Using CP2K with PBE, we looked for the biaxial strain in the (010) plane at which ZnSiN2 (Pna2_1) attains a minimum direct gap of 3.256 eV, accepting results within 0.020 eV. Runs are available at -2, -1, 0, +1 and +2 % and at no other settings.

A first run at 0 % returns 3.551 eV.

This is too high, and a single run does not tell us which way to go, so we made a second run at +1 %. It gives 3.423 eV.

From a straight line through the last pair of results, the target should be reached near +2.3 %. The nearest setting available to us is +2 %, and it yields 3.244 eV.

The result falls within the tolerance, so this setting is the one we keep.